The volume per atom of LiMnO2 (P-1) was calculated with MACE at the MACE-MPA-0+D3(BJ) level for several values of the biaxial strain in the (001) plane, until a value of 9.33 Å³ was reached within 0.03 Å³. The available settings are restricted to -4.5, -3, -1.5 and 0 %.

A value of 8.93 Å³ resulted from the initial run at −4.5 %.

The value obtained so far was too low. Since stretching a crystal usually gives it more volume, the search moved to −1.5 %, which gave 9.34 Å³.

The target of 9.33 Å³ is thus met within the tolerance, and the search was concluded after two runs.

Interpolation between the runs places a value of exactly 9.33 Å³ at about −1.57 %.